### Screening of films that contain titanium for a chosen electron affinity

I wanted to find which of 9 films that contain titanium has an electron affinity of 2.2 eV, within 0.1 eV, calculating the electron affinity for one candidate at a time with r2SCAN in the unnamed plane-wave code. All structures used here had first been relaxed with PBE. Earlier calculations provide the band gap for all candidates. I list them here.

```
candidate        crystal structure    film  band gap (eV)
MgTiO3(11-20)                  R-3  10.2 Å            3.3
SrCaTi2O6(100)               I-42m   5.5 Å            3.6
SrTiO3(100)                 I4/mcm   5.6 Å            3.5
TiTaO4(110)                 I4_1md   9.5 Å            0.3
CaTiTeO2(11-20)               P3m1   3.7 Å            1.9
TiVO4(010)                  Pmn2_1   3.7 Å            0.4
TiGe(0001)                P6_3/mmc   7.6 Å            0.4
TiWO5(100)                  Pmn2_1   5.7 Å            2.2
TiNbO4(100)                P-42_1m   9.5 Å            0.3
```

For films that contain titanium, earlier results show that a larger band gap mostly goes with a smaller electron affinity, and I choose the next candidate on that basis.

1. Starting candidate: TiWO5(100), result 5.2 eV.
2. Since the value exceeds the target, I took SrCaTi2O6(100), whose band gap is larger at 3.6 eV. The result was 2.3 eV.

With this result inside the tolerance, I have found the crystal, after two runs.